# Finding the share of Se replaced by Te that gives GaAg2BSe4 (I-4) a chosen volume per atom

At which share of Se replaced by Te does the volume per atom of GaAg2BSe4 (I-4) reach 21.5 Å³, within 0.3 Å³? Calculations with PBEsol in the unnamed plane-wave code answer this. For this question the available settings are 0, 25, 50, 75 and 100 %. No other values can be computed.

The search starts at 25 %, with a result of 22.4 Å³. With the result too high and only one point so far, a second run at 75 % is needed. It yields 25.2 Å³. A straight line through the last two runs reaches the target at about 9 %. The nearest available setting is 0 %, which gives 21.4 Å³. This is close enough to the target to fall within the tolerance, and the search finishes with three runs.